## Which biaxial strain in the (0001) plane gives the wanted Fermi velocity for Co3Cu (P-6m2)

Target: a Fermi velocity of 3.009 ×10⁵ m/s for Co3Cu (P-6m2), within 0.010 ×10⁵ m/s. The setting to vary is the biaxial strain in the (0001) plane. All runs use rSCAN in VASP. Relaxation of the structures was done first, with PBEsol. The search is limited to -1.6, -0.8, 0, +0.8 and +1.6 %. Runs cannot be made at any other setting.

At 0 %, the first calculation gives 3.046 ×10⁵ m/s. The value is above the target. One run does not show which way to go. So a second run is made at -1.6 %, giving 3.213 ×10⁵ m/s. The target lies the other way. The next setting is +1.6 %. It yields 2.932 ×10⁵ m/s. The last two runs define a straight line. It meets the target near +0.72 %. The run is made at +0.8 %, the nearest setting, and gives 2.980 ×10⁵ m/s. No available setting reaches 3.009 ×10⁵ m/s within the tolerance. The target lies between the results of 0 % and +0.8 %, which are neighbours. Of these, +0.8 % is closer, at 2.980 ×10⁵ m/s. The line joining the two results meets the target at about +0.45 %.